**Finding the biaxial strain in the (0001) plane that gives MgGeN2 (R3m) the desired minimum optical phonon frequency**

The aim here is to find the biaxial strain in the (0001) plane at which the minimum optical phonon frequency of MgGeN2 (R3m) reaches 147.5 cm⁻¹ within 0.6 cm⁻¹, using PBEsol calculations in VASP 6.6.1. Runs are available at -1.6, -0.8, 0, +0.8 and +1.6 % and at no other settings, which means the setting in question can only be one of these.

Starting at +1.6 %, the calculation gives 156.2 cm⁻¹. With the first run placed at an extreme setting and its result too high, the remaining choices all lay on one side of it. The search therefore continued with 0 %, and the result there was 150.9 cm⁻¹. Drawing a straight line through the two most recent points puts the target at roughly −1.03 %, and the run at −0.8 %, the nearest available setting, yields 147.4 cm⁻¹. The result is within the tolerance of the target, which concludes the search.